To find out which pressure brought the lattice parameter c of WMoO6 (P4mm) to 3.887 Å (within 0.005 Å), I did a series of calculations in MACE with MACE-MPA-0. I was limited to runs at 0, 1.5, 3, 4.5 and 6 GPa, so no intermediate settings were tried.

My first run was at 0 GPa. It gave 3.988 Å. The result so far was too high, and pressure usually shortens the lattice parameters. That pointed to 1.5 GPa as the next setting, which gave 3.956 Å. Drawing a straight line through the last two results put the target at roughly 4.7 GPa, so I ran the closest available setting, 4.5 GPa. It gave 3.908 Å. From a linear estimate based on the last two runs, the target lay at about 5.8 GPa. I used 6 GPa, the nearest setting available, and got 3.890 Å. That was within the tolerance of the target, so the search stopped there.